# Searching crystals of space group R3m for a chosen degree of spin polarisation near the Fermi level

Goal: among 9 crystals of space group R3m, find one whose degree of spin polarisation near the Fermi level is 44 % within 2 %. Method: AM05 calculations in SIESTA 5.4.2, one candidate after another. The structures used here are not relaxed with the same method. They were relaxed earlier with PBE.

Below, the candidates are listed together with their mean atomic mass, which is known beforehand.

| candidate | mean atomic mass (u) |
|---|---|
| Na2MoBr3Cl3 | 54.22 |
| Al2CoCu | 44.11 |
| CrMoCN | 43.49 |
| VCrCN | 32.24 |
| K2MoBr3Cl3 | 57.80 |
| MnBiO3 | 62.38 |
| CrRuCN | 44.77 |
| Cs2MoBr3Cl3 | 78.65 |
| CrWCN | 65.46 |

For crystals of space group R3m, earlier results give a useful rule: when the mean atomic mass is higher, the degree of spin polarisation near the Fermi level is mostly higher too. The choice below follows this rule.

The first calculation is for Cs2MoBr3Cl3 and gives 100 %. This is too high, so the next candidate should have a lower mean atomic mass. We take Na2MoBr3Cl3, whose mean atomic mass is 54.22 u. It gives 100 %. Too high. Following the rule of thumb, we pick VCrCN, with a lower mean atomic mass of 32.24 u. The result is 44 %. No further crystals need to be checked, because this result is within the tolerance. This crystal is the one that was looked for.